The task in this entry is to find the pressure at which the lattice parameter c of AlIn5P6 (P-4m2) comes to 17.00 Å, with a tolerance of 0.02 Å. I use GFN1-xTB in tblite. I can only run calculations at the following settings: 0, 1.5, 3 and 6 GPa.

At 0 GPa the result is 17.49 Å.

So far the result is too high. It is known that pressure usually shortens the lattice parameters. This points me to 1.5 GPa, and that run gives 17.36 Å.

The linear estimate through the last two points is 5.7 GPa. Taking the nearest available setting, 6 GPa, I obtain 17.00 Å.

With this value inside the tolerance, the search is complete after three runs.